The aim is to find the biaxial strain in the (11-20) plane that brings the density of Cu3Pt2 (R-3m) to 14.11 g/cm³, within 0.04 g/cm³. We answer this with PET-OMat-S in UPET 0.3.1. The available settings are limited to -1, 0, +1 and +2 %.

At 0 %, the first calculation yields 14.18 g/cm³. We know that stretching a crystal usually lowers its density. As the present value is too high, the search continues with +2 % and obtains 13.82 g/cm³. Between 0 % and +2 %, where the target lies, we try +1 % and obtain 14.00 g/cm³. No setting meets the tolerance. The target of 14.11 g/cm³ lies between the results for 0 % and +1 %, which are neighbouring settings, but neither result falls within the tolerance. The closer of the two is 0 %, with 14.18 g/cm³. A linear interpolation between the two results reaches the target at about +0.4 %.